## Search over biaxial strain in the (001) plane for a specified density of CoNiSiGe (Pm)

For CoNiSiGe (Pm), the biaxial strain in the (001) plane is sought at which the density equals 7.324 g/cm³ to within 0.008 g/cm³. The density is calculated with r2SCAN using VASP. Only the settings -1, -0.5, 0, +0.5 and +1 % were available for the calculations.

The series began at -0.5 %, with a result of 7.364 g/cm³. The present result is too high, and because stretching a crystal usually lowers its density, the appropriate side of the range is clear. The next run, at +0.5 %, returned 7.287 g/cm³. A linear estimate from the last two results places the target near +0.02 %. The run at 0 %, the closest setting available, gave 7.326 g/cm³. The result agrees with the target of 7.324 g/cm³ within the tolerance, so no further runs are needed. The search took three runs.